Using EAM in LAMMPS, I search for the biaxial strain in the (001) plane that gives TaWMo3 (Cm) a volume per atom of 15.98 Å³, with a tolerance of 0.04 Å³. In this workflow I am limited to the settings -3.6, -2.4, -1.2 and 0 %.

Starting at 0 %, I get 16.11 Å³. The value so far is too high. Since stretching a crystal usually gives it more volume, I moved to -2.4 %, which gave 15.71 Å³. The straight line through the last two results crosses the target at about -0.8 %. At the nearest setting, -1.2 %, I get 15.90 Å³. This search found no setting within the tolerance. The target, 15.98 Å³, lies between the results of the neighbours -1.2 % and 0 %. I keep -1.2 % as the closest, with 15.90 Å³, and a linear estimate between the two gives about -0.7 %.

I collect all of the runs in the following table, in the order in which they were made.

```
strain (%)  volume per atom (Å³)
0                          16.11
-2.4                       15.71
-1.2                       15.90
```